# Adjustment of thickness of a film with (101) faces to reach a specified maximum atomic spin moment for FeSn2 (I4/mcm)

The thickness of a film with (101) faces at which the maximum atomic spin moment of FeSn2 (I4/mcm) reaches 1.938 μB, within 0.010 μB, is determined from LDA calculations performed with GPAW. Structural relaxation was performed separately, using PBEsol, before the properties were computed. No settings other than 4.1, 6.1, 8.1 and 10.2 Å were available for the calculations.

A value of 1.898 μB results from the initial calculation at 10.2 Å. The value from the first run at an extreme setting was found to be too low, which left settings on one side only. 8.1 Å was taken next and gave 1.900 μB. The direction is confirmed but the distance is too short, so the next run is placed at 6.1 Å. It results in 1.933 μB. The result falls within the tolerance, and the search was terminated at this point.